# Searching crystals that contain titanium for a given formation energy

Here 9 crystals that contain titanium are searched for a formation energy of -1.1063 eV/atom, within 0.1000 eV/atom. r2SCAN+rVV10 runs in VASP take them one after another.

The mean nearest-neighbour distance of every candidate is known from earlier calculations and listed below.

```
candidate   structure  mean nearest-neighbour distance (Å)
Hf3TiO8         P-4m2                                 2.01
HfTiTe2Se2       P3m1                                 2.68
TiMo3Se4S4       Pmm2                                 2.47
Ca2TiSnO6          R3                                 2.04
TiMo3           Fm-3m                                 2.72
Ba2TiTaO6       Fm-3m                                 2.19
TiSn2S6         P-31m                                 2.49
BaSrTi2O6        P4mm                                 2.10
HfTiPb2O6      P4/mmm                                 2.14
```

The choice rests on earlier results for crystals that contain titanium. There, the formation energy is mostly higher where the mean nearest-neighbour distance is larger.

Ba2TiTaO6 comes first, with a formation energy of -3.4416 eV/atom. Below target, so HfTiTe2Se2 is chosen for its larger mean nearest-neighbour distance of 2.68 Å. It yields -1.1557 eV/atom. This is the crystal that was looked for.